### Adjusting shear strain between [1-100] and [11-20] to reach a target mean nearest-neighbour distance in Ti2TaSiC2 (P3m1)

At which shear strain between [1-100] and [11-20] does the mean nearest-neighbour distance of Ti2TaSiC2 (P3m1) reach 2.2199 Å, within 0.0010 Å? Calculations with r2SCAN in VASP answer the question. Calculations are available only at 0, +1.5, +3 and +4.5 %.

Starting at +4.5 %, the result is 2.2093 Å.

At the first setting, which lies at the edge of the range, the value was too low. The search continues on the only side left, with +1.5 %, and the result is 2.2231 Å.

Since the target falls between the values at +1.5 % and +4.5 %, a run is made at +3 %, which lies in between. It gives 2.2162 Å.

Neither +1.5 % nor +3 % gives a result within the tolerance, even though they are neighbours and the target of 2.2199 Å lies between their results. The closer one is +1.5 %, at 2.2231 Å. A straight-line estimate puts the target at about +2.2 %.